## Choosing the pressure for a target lattice parameter a in Y2C (R-3m)

This section looks for the pressure that brings the lattice parameter a of Y2C (R-3m) to 3.541 Å within 0.004 Å. Each run is a PW91 calculation in VASP. Calculations are limited to this set: 0, 1.5, 3, 4.5 and 6 GPa.

Our starting point is 0 GPa, with a result of 3.604 Å. A value that is too high has to be corrected, and because pressure usually shortens the lattice parameters, the correction means going to 3 GPa. That run gives 3.560 Å. A linear estimate from the last two runs points to about 4.3 GPa. We take 4.5 GPa, the closest available setting, and get 3.540 Å. That falls within the tolerance, so the search is finished.